Using PET-OMat-S in UPET, I look for the biaxial strain in the (11-20) plane at which LiNbO3 (R3c) reaches a strain normal to the plane of −1.9 %, within 0.2 %. I can run calculations only at the following settings: -3, -1.5, +1.5 and +3 %.

At −3 %, the result is 2.1 %. Result so far: too high. It is known that a crystal that is stretched in a plane usually gets thinner across it, which points to +1.5 %. That run gives −1.0 %. Fitting a straight line to the last two runs, I expect the target near +2.8 %. The run at +3 %, the nearest option, gives −1.8 %. This meets the target within the tolerance, which ends the search after three runs.